This search determines the biaxial strain in its plane that gives InS (single layer) a band gap of 2.07 eV within 0.03 eV. Each run is a PBEsol calculation in GPAW 26.7.0. No runs can be made at settings other than -1.5, -0.75, 0, +0.75 and +1.5 %.

A first run at 0 % yields 1.94 eV. The result lies below the target. With only one run the trend is unknown, so +1.5 % is tried next and gives 1.68 eV.

From a straight line through the two latest points, the target lies at about -0.75 %. At -0.75 %, the nearest setting, the result is 2.07 eV. This run is within the tolerance. No further settings are tried.